**Search among crystals that contain magnesium for a prescribed minimum direct gap**

Which of 11 crystals that contain magnesium has a minimum direct gap of 5.333 eV within 0.090 eV? To answer this, the minimum direct gap was calculated candidate by candidate using HSE06 in the unnamed plane-wave code. Atomic positions and cell parameters were taken from earlier relaxations with PBE. The following table lists the known mean atomic mass of each candidate.

\begin{tabular}{lr}
\hline
candidate & mean atomic mass (u) \\
\hline
MgAlInO4 (R3m) & 32.9 \\
MgZn3Cd2O6 (C2) & 45.1 \\
Mg4SiSn3N8 (P3m1) & 37.1 \\
Mg2SnO4 (Pbam) & 33.0 \\
Mg3TeS2 (P3m1) & 44.1 \\
Mg3CdGe4O8 (Pm) & 37.7 \\
Mg4Bi2O9 (P-3c1) & 43.9 \\
MgZnSn2O6 (R3) & 42.3 \\
Mg2ZrTiO6 (I4/m) & 28.4 \\
Mg4SiGeO8 (I-4) & 23.3 \\
Mg3CdO4 (P3m1) & 31.2 \\
\hline
\end{tabular}

Within crystals that contain magnesium, earlier results link a higher mean atomic mass to a smaller minimum direct gap in most cases. The candidates were chosen on this basis. The calculation for MgZnSn2O6, taken first, yields 3.642 eV. Too low. Moving to a lower mean atomic mass, the next candidate is Mg2SnO4 (33.0 u), which yields 4.377 eV. To raise the result, a candidate with a lower mean atomic mass was selected: Mg2ZrTiO6, with 28.4 u. It gives 4.016 eV. Against the rule of thumb, Mg2ZrTiO6 lies further from the target. Other factors than the mean atomic mass evidently matter. The search continues. Since the value falls short of the target, Mg4SiGeO8 was taken next because of its lower mean atomic mass of 23.3 u. The result is 5.336 eV. This crystal meets the criterion, and the search stops here.